The volume per atom of LiBeP (P4/nmm) is to reach 12.976 Å³, within 0.020 Å³, by choice of the biaxial strain in the (001) plane. Runs use PBE in VASP. Calculations can be run at 0, +0.5, +1 and +1.5 % only.

A first run at +1 % yields 13.191 Å³. So far the result is too high, and because stretching a crystal usually gives it more volume, the search moves to 0 %: 12.986 Å³. The result is within the tolerance, and the search stops.